# Finding the strain along [1-100] under uniaxial stress that gives AlInO3 (R32) a chosen band gap

This section looks for the strain along [1-100] under uniaxial stress that gives AlInO3 (R32) a band gap of 2.37 eV, allowing a tolerance of 0.01 eV. The calculations were carried out with PBEsol in ABINIT 10.8.3. It should be said that runs could only be carried out at 0, +0.75, +1.5 and +2.25 %, and no intermediate settings were considered.

At 0 %, the first calculation gives 2.45 eV.

The first run used the setting at one end of the available range, and the value it gave was too high. This meant that only the settings on one side of it were left to try, so the next run used +1.5 %, which gave 2.37 eV. This is within the tolerance, so the search ended here.